# Target band gap of InSe (R3m): scan over share of Se replaced by S

The aim was to find the share of Se replaced by S at which the band gap of InSe (R3m) reached 0.27 eV, within 0.01 eV. This was answered with PBE+D3(BJ) calculations in the unnamed plane-wave code. Runs were possible only at the following settings: 0, 25, 50, 75 and 100 %.

The search began at 75 %, which gave 0.55 eV. The value was too high. With only one run, the direction was unknown, so a second run followed at 25 %, giving 0.32 eV.

Still short of the target after a step in the right direction, the search continued to 0 %. It gave 0.25 eV. Results for 0 % and 25 %, neighbouring settings, fell on either side of 0.27 eV, both outside the tolerance, so no setting was found. The result for 0 %, 0.25 eV, was the closest. On a straight line between the two results the target would be reached at about 7 %.